The aim is to find which of 11 crystals of space group C2/m has a band gap of 3.58 eV to within 0.20 eV. Candidates are taken one at a time and calculated with WC in GPAW. We took the structures as relaxed with PBEsol and did not relax them again. Below are the candidates together with their known mean atomic mass.

```
candidate    mean atomic mass (u)
TaAlO4                         45
Ta2Co3RhRu2                   105
YAlN2                          36
GaInO3                         47
Cs2PbSe3                      118
LiNbO3                         30
MgNb2O6                        34
Ge3SnO8                        39
CoMo2S4                        54
Ta8Nb2C5                      113
MgSiO3                         20
```

In crystals of space group C2/m, as earlier results show, the band gap mostly decreases as the mean atomic mass becomes higher. This served as our guide in the search. We start with YAlN2, which gives 0.82 eV. The result is below the target. We therefore pick MgSiO3, whose mean atomic mass is lower at 20 u, and obtain 4.55 eV. A straight-line estimate through the latest two results gives a mean atomic mass of about 24 u. Of the candidates not yet calculated, LiNbO3 lies nearest, at 30 u, and yields 3.62 eV. That is within tolerance: LiNbO3 gives 3.62 eV, against a target of 3.58 eV.